The aim is to find the biaxial strain in the (001) plane at which the strain normal to the plane of WMoO6 (P4mm) reaches −0.72 %, to within 0.20 %. Calculations with PET-MAD-S 1.6 in UPET 0.3.1 are used for this. Calculations are restricted to -1.5, -0.75, +0.75 and +1.5 %, with no values in between.

The first run, at −0.75 %, gives 0.93 %. With the result too high and given that a crystal that is stretched in a plane usually gets thinner across it, the search moves to +1.5 %: −1.57 %. By a linear estimate the target lies at about +0.73 %. The nearest setting is +0.75 %, and it returns −0.82 %. The result is close enough to the target, and no further runs are needed.

For reference, the runs are tabulated here in the sequence in which they were made.

```
strain (%)  normal strain (%)
−0.75                    0.93
1.5                     −1.57
0.75                    −0.82
```